### Finding the biaxial strain in the (001) plane that gives CaF2 (rutile) a chosen volume per atom

For CaF2 (rutile), the aim is a volume per atom of 16.6 Å³, within 0.1 Å³. The biaxial strain in the (001) plane is varied, and each setting is calculated with PBE in Quantum ESPRESSO. The accessible settings are limited to 0, +1.2, +2.4 and +3.6 %.

A first run at +3.6 % gives 17.2 Å³. The value so far is too high. It is known that stretching a crystal usually gives it more volume. The next run therefore uses +1.2 %, which gives 16.6 Å³. This result is within the tolerance. No further run is needed.